Selection of a crystal from crystals that contain tantalum by its density

A crystal with a density of 6.0 g/cm³, to within 0.2 g/cm³, is to be found among 11 crystals that contain tantalum. Each candidate is calculated in turn with MACE-MPA-0 in MACE 0.3.16. For all candidates, the mean atomic mass is known beforehand. The values are listed below.

```
candidate                  mean atomic mass (u)
Ta2Si (I4/mcm)                            130.0
TaNb3Bi2As2 (Pmm2)                        128.4
Ba2TaGaO6 (P4/mmm)                         62.1
ZrTaAlC (P3m1)                             77.8
Ta4Co7Cu (C2/m)                           100.0
ScTaFe (Fmmm)                              93.9
Y2TaPO8 (Cm)                               43.1
ZrTaC2 (C2/m)                              74.0
Ta3CoPd2Ge3 (Amm2)                        114.7
TaNO (C2/m)                                70.3
CaTaO3 (cubic perovskite)                  53.8
```

Among crystals that contain tantalum, a higher mean atomic mass has mostly been found together with a higher density in earlier results, and the selection was guided accordingly.

Ba2TaGaO6 is calculated first. A density of 7.5 g/cm³ is obtained. The last value lies above the target. Moving to a lower mean atomic mass, Y2TaPO8 (43.1 u) is calculated, and 6.0 g/cm³ is obtained. The target of 6.0 g/cm³ is matched within the tolerance by this crystal, and the search was closed after two runs.